I searched 16 crystals that contain lead for a volume per atom of 18.31 Å³, allowing 0.70 Å³. The calculations were made with PBEsol in VASP, one candidate after another. Each candidate's mean atomic mass, known in advance, is given below:

```json
[
  {"candidate": "Cd4Pb2Se3S3", "structure": "P3m1", "mean atomic mass (u)": 99.76},
  {"candidate": "CsPbIBr2", "structure": "P4/mmm", "mean atomic mass (u)": 125.36},
  {"candidate": "CaPb2P2", "structure": "P-3m1", "mean atomic mass (u)": 103.29},
  {"candidate": "GaPb2SbO6", "structure": "P4/mmm", "mean atomic mass (u)": 70.19},
  {"candidate": "BaPb3Se4", "structure": "Pm-3m", "mean atomic mass (u)": 134.35},
  {"candidate": "ZnPbS2", "structure": "P-6m2", "mean atomic mass (u)": 84.17},
  {"candidate": "Nb3SnPb2O9", "structure": "P4/mmm", "mean atomic mass (u)": 63.72},
  {"candidate": "PbPS3", "structure": "P2_1/c", "mean atomic mass (u)": 66.87},
  {"candidate": "Tl2PbSe3", "structure": "C2/m", "mean atomic mass (u)": 142.15},
  {"candidate": "LaAlPbO4", "structure": "I4mm", "mean atomic mass (u)": 62.44},
  {"candidate": "K2PbF4", "structure": "I4/mmm", "mean atomic mass (u)": 51.63},
  {"candidate": "MnCo3Si3Pb", "structure": "R3", "mean atomic mass (u)": 65.40},
  {"candidate": "Li6CoPb2", "structure": "P-62m", "mean atomic mass (u)": 57.22},
  {"candidate": "Pt2SiPb", "structure": "Pmc2_1", "mean atomic mass (u)": 156.36},
  {"candidate": "CdPb3Se2S2", "structure": "I4/mmm", "mean atomic mass (u)": 119.51},
  {"candidate": "GaCu6Pb", "structure": "Pmm2", "mean atomic mass (u)": 82.27}
]
```

The search was guided by a trend seen in earlier results for crystals that contain lead, namely that a higher mean atomic mass mostly comes with a larger volume per atom.

Starting with CdPb3Se2S2, I obtained a volume per atom of 25.63 Å³.

The result being too high, the next candidate was ZnPbS2, which has a lower mean atomic mass (84.17 u). It gave 25.50 Å³.

To bring the value down, the next crystal needed a lower mean atomic mass. I took Li6CoPb2, with 57.22 u, and the result was 17.98 Å³.

That result identifies the crystal I was looking for, and no further candidates were examined.